**Matching the lattice parameter b of Pb2SeS (Cm) to a target through the share of S replaced by Te**

At which share of S replaced by Te does the lattice parameter b of Pb2SeS (Cm) reach 4.37 Å, within 0.01 Å? Calculations with revTPSS in VASP 6.6.1 answer this. No setting other than 0, 33.3, 66.7 and 100 % can be run.

Starting at 0 %, we obtain 4.18 Å. With the first run at an extreme setting and its value too low, the search can only continue to one side. 33.3 % gives 4.25 Å. A straight line through the last two runs reaches the target near 90 %. The nearest available setting, 100 %, gives 4.39 Å. The results at 33.3 % and 100 % enclose the target. At 66.7 %, between them, we get 4.34 Å. Neither 66.7 % nor 100 %, which are neighbours among the available settings, gives a result within tolerance, although 4.37 Å lies between the two. The nearest result is 4.39 Å, from 100 %. Interpolating linearly gives about 87 %.